Selecting crystals of three elements by density

Among 9 crystals of three elements, the target is a density of 3.0 g/cm³ to within 0.1 g/cm³. Calculations use MACE-MPA-0+D3(BJ) in MACE and treat one candidate at a time.

Already available is the mean atomic mass of every candidate, as shown below.

```
candidate  structure  mean atomic mass (u)
Zn4Se3S           Cc                    66
ZrTiO4        Pmn2_1                    34
InAuF4          Cmmm                    65
HfGeO4        P2_1/c                    53
LuTaO4          Imm2                    70
YGaN2          P-4m2                    47
In2TeSe         P3m1                   109
Sc3InN4         Pmm2                    38
ScGaN2            Cm                    36
```

The search draws on a trend seen earlier for crystals of three elements: a higher mean atomic mass mostly comes with a higher density.

The search begins with ScGaN2, which gives 4.7 g/cm³.

Too high. Next is ZrTiO4, whose mean atomic mass is lower at 34 u. Result: 2.9 g/cm³.

This value matches the target of 3.0 g/cm³ within the tolerance, so the search ends with this crystal.